**The pressure at which Ge2Pb5C3 (P3m1) attains a given mean nearest-neighbour distance**

At what pressure does the mean nearest-neighbour distance of Ge2Pb5C3 (P3m1) come to 2.4283 Å, within 0.0020 Å? This is settled by calculations with r2SCAN in VASP. Runs could be performed at 0, 1.5, 3 and 4.5 GPa and at no other settings.

The search starts at 0 GPa, which gives 2.4484 Å.

The value so far is too high. Since pressure usually brings the atoms closer together, the next setting is 1.5 GPa, which gives 2.4372 Å.

A linear estimate from the last two runs puts the target near 2.7 GPa. The closest setting available is 3 GPa, which gives 2.4272 Å.

This lies within the tolerance, and the search ends after three runs.